## Screening films that contain magnesium for a given work function

Here is how I searched 12 films that contain magnesium for a work function of 3.52 eV, to within 0.03 eV. Each candidate was calculated separately with PBE in VASP. From earlier calculations, the mean nearest-neighbour distance of each candidate is already known:

| candidate | crystal structure | film | mean nearest-neighbour distance (Å) |
|---|---|---|---|
| MgPb(11-20) | R-3m | 7.1 Å | 3.02 |
| Mg6Si5Pb4(110) | – | 11 Å, Pb at the surface | 2.75 |
| MgB2(11-20) | P6/mmm | 4.6 Å | 1.91 |
| LaMgAlAu(110) | F-43m | 7.6 Å | 2.97 |
| LiMg2(10-10) | R32 | 6.3 Å | 3.04 |
| MgNiBi(110) | half-Heusler | 11.1 Å | 2.65 |
| MgPd(110) | CsCl type | 6.8 Å | 2.71 |
| MgCd(110) | – | 8 Å, Cd at the surface | 2.98 |
| MgAg2(110) | C2/m | 11.9 Å | 2.84 |
| Mg4CdAg5(110) | P4/mmm | 7.1 Å | 2.85 |
| Li2MgCd(110) | Heusler | 11.8 Å | 2.86 |
| MgNi2Sn(110) | Heusler | 4.4 Å | 2.57 |

Earlier results for films that contain magnesium show that those with a larger mean nearest-neighbour distance mostly have a smaller work function, so I used that to guide my choice. The first crystal I calculated was MgNiBi(110), which gave 4.12 eV. That was too high. I tried LiMg2(10-10) next, with a mean nearest-neighbour distance of 3.04 Å, which is larger, and found 3.32 eV. Joining the last two results with a straight line, I expected the target at a mean nearest-neighbour distance of roughly 2.94 Å. So I took LaMgAlAu(110) (2.97 Å) and got 3.52 eV. The calculation for LaMgAlAu(110) gives 3.52 eV, which meets the target. That was after three runs.